The pressure at which the band gap of MoH3F3 (R3m) reaches 5.78 eV, within 0.01 eV, was determined from DD-RSH-CAM calculations performed with VASP. The atomic positions and cell parameters had been optimized with HSE06+D3 before these calculations were performed. No runs are possible at settings other than 0, 4, 8 and 12 GPa.

The search was started at 0 GPa, where 5.68 eV was found. The first run was performed at an end of the range of settings and fell short of the target. The remaining candidates therefore lay on one side only, and the calculation was repeated with 8 GPa, giving 5.78 eV. With this value, the target is reproduced within the tolerance, and the search was terminated.